## Screening crystals that contain aluminium for one particular shear modulus

Among 12 crystals that contain aluminium, we look for a shear modulus of 30 GPa, within 3 GPa. Calculations with PET-MAD-S 1.6 in UPET handle one candidate at a time.

For each candidate, the formation energy comes from earlier calculations. They are listed below.

| candidate | structure | formation energy (eV/atom) |
|---|---|---|
| Al5As4P | I-4m2 | −0.635 |
| AlGa2In3As3N3 | P3m1 | −0.183 |
| Al3In3PN5 | P3m1 | −0.611 |
| AlGaInP3 | I4mm | −0.197 |
| AlGaInN3 | Pmm2 | −0.777 |
| TiAl2W | P4/mmm | −0.210 |
| ScAlIn2N4 | P3m1 | −0.874 |
| SrAl2GaSi | P-3m1 | −0.284 |
| Al7As5P2 | R3m | −0.644 |
| YAl4N5 | R-3m | −1.400 |
| Ti6AlInC2 | Fm-3m | −0.697 |
| AlCu2Ag | P3m1 | −0.061 |

The choice of candidates draws on a trend seen in crystals that contain aluminium. There, a higher formation energy mostly goes with a lower shear modulus. The first candidate is Ti6AlInC2. Its shear modulus comes out at 73 GPa. That is too high, so the next candidate should have a higher formation energy. The choice is AlGaInP3, whose formation energy is −0.197 eV/atom. It gives 46 GPa. The result is too high. The next pick is AlCu2Ag, with a higher formation energy of −0.061 eV/atom. It returns 28 GPa. With 28 GPa, AlCu2Ag is the crystal we were looking for. It took three runs to find it.